The task is to find the biaxial strain in the (100) plane at which InCuBr4 (C2/m) has a strain normal to the plane of -0.734 %, within 0.200 %. For this, calculations are made with rev-vdW-DF2 in VASP. Runs are restricted to a fixed set of settings, namely -2.4, -1.2, +1.2 and +2.4 %.

A value of 0.877 % is found in the first run, which is made at -1.2 %. The result obtained so far is too high. This can be corrected by using the fact that a crystal that is stretched in a plane usually gets thinner across it. On that basis +1.2 % is chosen, giving -0.849 %. The difference from the target, -0.734 %, is now within the tolerance, so the search can be ended. When the results of the runs are interpolated, a setting of about +1.04 % is found for exactly -0.734 %.